The question is which share of Zn replaced by Cd gives ZnSe (zinc blende) a maximum zone-centre vibration frequency of 184 cm⁻¹, allowing a deviation of 2 cm⁻¹. I answer it with VASP, at the PBEsol level. The available settings are limited to 0, 25, 50, 75 and 100 %. No other settings can be run.

The run at 50 % comes first and gives 201 cm⁻¹. This lies too high, but from one point I cannot tell which way the setting should move. A second run at 25 % gives 211 cm⁻¹. Drawing a straight line through the two latest results, I expect the target at roughly 92 %. The nearest setting I can use is 100 %. It gives 184 cm⁻¹. This meets the target of 184 cm⁻¹ within the tolerance, so no further run is needed.